Which thickness of a film with (110) faces gives BeSiAs2 (I-42d) the wanted ionisation energy

The goal is the thickness of a film with (110) faces that brings the ionisation energy of BeSiAs2 (I-42d) to 5.409 eV, with a tolerance of 0.010 eV. The runs use r2SCAN in VASP 6.6.1. We can run calculations only at 3.8, 7.5, 11.3 and 15.1 Å.

The first run, at 7.5 Å, gives 5.484 eV. This is too high, and one run does not show which way to move, so the second run goes to 11.3 Å. It gives 5.443 eV. Continuing in the same direction, we run at 15.1 Å, which returns 5.407 eV. That is within the tolerance, which ends the search after three runs.